Finding the strain along [100] under uniaxial stress that gives TiNbN2 (P4/mmm) the wanted volume per atom

The aim here is to find the strain along [100] under uniaxial stress at which TiNbN2 (P4/mmm) has a volume per atom of 10.52 Å³, to within 0.01 Å³, using rVV10 in the unnamed code. Runs can be carried out at -2, -1, 0, +1 and +2 % but not in between or beyond these settings.

A first calculation at 0 % yields 10.49 Å³. So far the value is too low. Since stretching a crystal usually gives it more volume, the next run moves to the side that this points to, with +2 %, and gives 10.56 Å³. A linear estimate through the two most recent results points to about +0.9 %. At +1 %, the nearest setting available, we get 10.52 Å³. This is close enough to the target of 10.52 Å³, within the tolerance, and the search ends after three runs.